The task is to find, among 10 crystals of three elements, one whose formation energy is -2.0286 eV/atom to within 0.0700 eV/atom. Each candidate is calculated separately with r2SCAN in GPAW. We already know the mean atomic mass of each candidate. The values are these:

| candidate | mean atomic mass (u) |
|---|---|
| In2TeS (R-3m) | 97 |
| Al5GaN6 (P31m) | 24 |
| BiPO4 (Cmcm) | 51 |
| Li6VCl8 (Fm-3m) | 25 |
| K4ZnSb2 (C222_1) | 66 |
| ZrNbAu2 (Amm2) | 145 |
| GeSnO4 (P-42_1m) | 43 |
| CuAg3Br4 (Pm-3m) | 88 |
| PbZrO3 (Amm2) | 69 |
| CoPtSi2 (P2_1) | 78 |

The choice is guided by earlier results for crystals of three elements, in which a higher mean atomic mass mostly comes with a higher formation energy.

For the first candidate, ZrNbAu2, the calculation gives -0.2356 eV/atom.

To bring the value down, we pick a crystal whose mean atomic mass is lower: CoPtSi2, at 78 u. The result is -0.3190 eV/atom.

Since the value is too high, we choose Li6VCl8, whose mean atomic mass is lower, at 25 u. Its result is -1.9954 eV/atom.

This is the crystal we were looking for, so the search ends here.